I am searching for the biaxial strain in the (001) plane that brings the in-plane stress of ZnCd2S3 (I-4m2) to -1.90 GPa, within 0.20 GPa. Each run is a PET-OMat-S calculation in UPET. The settings open to me are -3, -1.5, +1.5 and +3 %, and nothing else.

First setting tried: +3 %. Result: 1.59 GPa.
The current value is too high, and more stretching needs more tensile stress. That points me to +1.5 %, which came out at 0.84 GPa.
The last two runs, joined by a straight line, point to about -4.0 %. The closest I can take is -3 %, which gives -1.94 GPa.
Good enough: the result is within tolerance, and I made three runs in total.